Exercise: at which shear strain between [001] and [010] does the mean nearest-neighbour distance of Si3Ge4Pb (Amm2) reach 2.4632 Å, within 0.0007 Å? We answer this with calculations using PBE in GPAW 26.7.0. A calculation is possible at 0, +2.25, +4.5 and +6.75 %, but at no other setting.

First, a run at 0 %. This gives 2.4670 Å.

Step 2. The value from the first run is too high. That run used an end setting, so all remaining settings lie on one side of it. We take +4.5 % next. The result is 2.4594 Å.

A linear estimate from the last two runs gives about +2.2 %. The nearest available setting is +2.25 %. There we get 2.4636 Å.

This is within the tolerance, so the search ends.